Our aim was to find a candidate among 11 crystals of three elements with a density within 0.200 g/cm³ of 5.587 g/cm³. The calculations were done one crystal at a time in CP2K with LDA.

Here is the mean atomic mass of each candidate, which is known before the search starts.

| candidate | structure | mean atomic mass (u) |
|---|---|---|
| AlPN2 | P-6m2 | 21.49 |
| Mn2AsN | P-6m2 | 49.70 |
| AgGaS2 | P3m1 | 60.43 |
| CaMg2As2 | P-3m1 | 47.71 |
| Zn2IBr3 | P-6m2 | 82.90 |
| Sc2AlN3 | P-3m1 | 26.49 |
| Bi2TeSe2 | R-3m | 140.70 |
| Ge2Sb2Te5 | R3m | 114.09 |
| In5As4P | R3m | 90.48 |
| ScB3N4 | Imm2 | 16.68 |
| ZnCO3 | R-3c | 25.08 |

Earlier results for crystals of three elements show that those with a higher mean atomic mass mostly have a higher density. We used this to guide which candidate to try.

The first candidate is Zn2IBr3, and its density comes out as 4.765 g/cm³. That falls short of the target. Moving to a higher mean atomic mass, we tried In5As4P at 90.48 u, which gives 5.550 g/cm³. This crystal fits the target of 5.587 g/cm³, and the search ends after two runs.